**A worked search: density across crystals of space group Pmmm that contain platinum**

Which of 10 crystals of space group Pmmm that contain platinum has a density of 16.6 g/cm³, to within 0.2 g/cm³? We calculate the density for one candidate at a time, using EAM in LAMMPS.

The following table gives the mean atomic mass of each candidate. These values are already known.

```
candidate      mean atomic mass (u)
Fe3Co3Pt2                        92
Fe2CoNi2Pt3                     109
Fe2Ni2CuPt3                     110
AlCoNiPt                         85
Fe3Ni8Pt                         69
NiPtW2                          155
Fe2CoNi3Pt2                      92
FeCoNi2Pd2Pt2                   104
Co2NiPt                          93
Fe2CoNi4Pt                       75
```

In earlier results for crystals of space group Pmmm that contain platinum, the mean atomic mass and the density mostly rise together, with a higher mean atomic mass going with a higher density. This tells us which candidate to pick. The first candidate is FeCoNi2Pd2Pt2. Its density comes out as 13.5 g/cm³. Too low. Following the rule of thumb, we move to a higher mean atomic mass and try NiPtW2 (155 u), which gives 17.0 g/cm³. The result is above the target, so the next candidate should have a lower mean atomic mass. We choose Fe2Ni2CuPt3, with 110 u, and get 14.9 g/cm³. Here the search finishes, and it has not turned up the crystal we wanted. Based on our results and on the rule used to choose candidates, a mean atomic mass between 110 u and 155 u would be expected, but none of the candidates still untried has one. Of everything we computed, NiPtW2's value of 17.0 g/cm³ was the closest.